**Screening crystals that contain nitrogen by density**

Task: among 12 crystals that contain nitrogen, find one with a density of 4.16 g/cm³, within 0.10 g/cm³. I compute one candidate at a time, using HSE06+D3(BJ) in the unnamed plane-wave code. I already have the mean atomic mass for each candidate. It is listed here:

| candidate | structure | mean atomic mass (u) |
|---|---|---|
| SeC2S2N2 | Pnma | 28 |
| H4C4NO | C2/c | 8 |
| CuH12C4I2N20 | P4nc | 17 |
| ZnH10C10Br4N2 | P2_1/c | 20 |
| H3Se2C4NO | P-1 | 22 |
| H3C8N2O2 | P2_1 | 11 |
| TeH4C9N2 | C2/m | 17 |
| H3C8NOF2 | P2_1/c | 11 |
| ZnH10C10N2F4 | P2_1/c | 11 |
| CuH12C4N20Cl2 | P4nc | 12 |
| HgH4C3I2N | P-1 | 46 |
| W2N3 | P6_3/mmc | 82 |

For crystals that contain nitrogen, I know from earlier results that the density is mostly higher when the mean atomic mass is higher. I pick candidates accordingly. The first calculation, for H3C8N2O2, gives 1.62 g/cm³. Below target. The next choice is SeC2S2N2, with a higher mean atomic mass of 28 u, giving 2.42 g/cm³. Too low a result was obtained, and the next candidate, HgH4C3I2N, was picked for its higher mean atomic mass of 46 u. Its result is 4.46 g/cm³. The search did not find the crystal. I expect its mean atomic mass to be between 28 u and 46 u, given the results so far and the rule that guided the search. No untried candidate lies in that window. The nearest was HgH4C3I2N, at 4.46 g/cm³.